# Picking one of the crystals that contain scandium by its formation energy

We want to find, among 11 crystals that contain scandium, one with a formation energy of -0.549 eV/atom, give or take 0.100 eV/atom. I calculate the formation energy with PBE in CP2K 2026.2 for one candidate after the other. From earlier calculations, the mean nearest-neighbour distance of each candidate is already known. Here they are:

```
candidate  structure  mean nearest-neighbour distance (Å)
Ba3Sc2S6      I4/mmm                                2.667
LaScTa2O8        I-4                                1.958
Sc4Te2Se        R-3m                                2.854
ScZrPd4        F-43m                                2.807
ScTaAl2       Pmn2_1                                2.649
ScGa       CsCl type                                2.911
YScInN3         Imm2                                2.312
ScZn2CuS4      I-42m                                2.359
ScBSO2            Cc                                1.619
SrSc2NbO6        R32                                2.022
LaScO3          R-3c                                2.161
```

Earlier results for crystals that contain scandium show that those with a larger mean nearest-neighbour distance mostly have a higher formation energy, so I used that to guide the choice.

1. I started with Sc4Te2Se, which gave -1.062 eV/atom.
2. Since the result is below the target, I moved to a larger mean nearest-neighbour distance and took ScGa (2.911 Å), which gave -0.607 eV/atom.

With -0.607 eV/atom, ScGa meets the target of -0.549 eV/atom. In all, this took two runs.